Which of 11 crystals of space group Imm2 has a volume per atom of 12.414 Å³, within 1.000 Å³? The volume per atom is calculated with PBE in the unnamed plane-wave code, one candidate at a time. The mean atomic mass is already known for each candidate:

```json
[
  {"candidate": "GdO", "mean atomic mass (u)": 87},
  {"candidate": "BP", "mean atomic mass (u)": 21},
  {"candidate": "PbF2", "mean atomic mass (u)": 82},
  {"candidate": "Pt9Rh7", "mean atomic mass (u)": 155},
  {"candidate": "LiF", "mean atomic mass (u)": 13},
  {"candidate": "Al3BSb2", "mean atomic mass (u)": 56},
  {"candidate": "BaTe", "mean atomic mass (u)": 132},
  {"candidate": "HgTe", "mean atomic mass (u)": 164},
  {"candidate": "WCl2F4", "mean atomic mass (u)": 47},
  {"candidate": "In2Te3", "mean atomic mass (u)": 122},
  {"candidate": "YbH3", "mean atomic mass (u)": 44}
]
```

Earlier results for crystals of space group Imm2 show that those with a higher mean atomic mass mostly have a larger volume per atom. This trend guides the choice of candidates, and it applies only to crystals of space group Imm2.

A first calculation for GdO yields 19.649 Å³.

Above target, so a lower mean atomic mass is needed. Al3BSb2, at 56 u, gives 22.869 Å³.

Contrary to the rule of thumb, Al3BSb2 moves the result away from the target, which shows that the mean atomic mass is not the only factor. The search continues. The next candidate, BP, has a lower mean atomic mass of 21 u and gives 12.418 Å³.

The search stops here, since this crystal meets the target. Total: three runs.